Search for the pressure that gives CaClF (P4/nmm) a target band gap

The question is at which pressure the band gap of CaClF (P4/nmm) reaches 6.189 eV, within 0.005 eV. Calculations with r2SCAN in VASP 6.6.1 answer it. The set of accessible settings is limited to 0, 2, 4 and 6 GPa.

The first setting is 4 GPa. It yields 6.229 eV.

This value is too high. One run does not show which way to go. A second run is therefore made at 0 GPa. It gives 6.295 eV.

A straight line through the last two runs reaches the target at about 6.4 GPa. The nearest available setting is 6 GPa. It gives 6.187 eV.

The tolerance is met. The search concludes with three runs in total.